## Finding a crystal with the right minimum direct gap among films that contain phosphorus

Here there are 14 films that contain phosphorus, and the goal is the one whose minimum direct gap comes to 4.40 eV, within 0.20 eV. Each candidate is calculated separately with r2SCAN, using VASP. The earlier calculations give us the mean nearest-neighbour distance of every candidate, as the table shows:

| candidate | crystal structure | film | mean nearest-neighbour distance (Å) |
|---|---|---|---|
| AlGa3As3P(010) | Cm | 4.0 Å | 2.35 |
| PtP2(001) | Pa-3 | 5.7 Å | 2.20 |
| CaZn2P2(11-20) | P-3m1 | 4.0 Å | 2.44 |
| Al2In3As3P2(010) | Cm | 6.2 Å | 2.44 |
| In3SbP2(010) | Imm2 | 19.3 Å | 2.59 |
| Ba2TlPCl2(11-20) | P-6m2 | 8.9 Å | 3.02 |
| AlTlAsP(11-20) | P3m1 | 6.2 Å | 2.44 |
| Al4GaAsP4(010) | Cm | 3.9 Å | 2.29 |
| BiPO4(001) | Cmcm | 10.8 Å | 1.67 |
| LuPO4(110) | I4_1/amd | 9.6 Å | 1.66 |
| Al4SbAs2P(11-20) | P3m1 | 10.2 Å | 2.43 |
| Al2GaAs2P(010) | Imm2 | 5.9 Å | 2.39 |
| Al2InPN2(11-20) | P3m1 | 3.5 Å | 1.92 |
| Ga5Sb2As2P(11-20) | R3m | 6.2 Å | 2.47 |

So, going by earlier results for films that contain phosphorus, a larger mean nearest-neighbour distance mostly means a smaller minimum direct gap, and that is how the candidate is chosen. The first candidate is Al2InPN2(11-20), with a minimum direct gap of 2.53 eV. We're below the target, so we pick LuPO4(110), whose mean nearest-neighbour distance of 1.66 Å is smaller. That gives 5.32 eV. A straight line through the last two results puts the target at a mean nearest-neighbour distance of about 1.75 Å. Among the candidates left, BiPO4(001) comes nearest with 1.67 Å, and it gives 4.44 eV. That settles it: this crystal is the one we were looking for.